**Adjusting the lattice parameter a of Ag (fcc) by share of Ag replaced by Al**

The question addressed here is which share of Ag replaced by Al gives Ag (fcc) a lattice parameter a of 4.082 Å, with a tolerance of 0.001 Å. The answer is obtained from PBE calculations in GPAW 26.7.0. Runs can be carried out at 0, 25, 50 and 75 % only.

At 75 %, the starting point, the calculation returns 4.079 Å. With the first run placed at the limit of the range and its value below the target, the choice of direction is fixed. The workflow proceeds to 25 %, for which the result is 4.090 Å. From the last two points, a linear estimate puts the target at roughly 61 %. Using 50 %, the nearest available setting, the calculation gives 4.082 Å. This result is within the tolerance, and the search ends after three runs.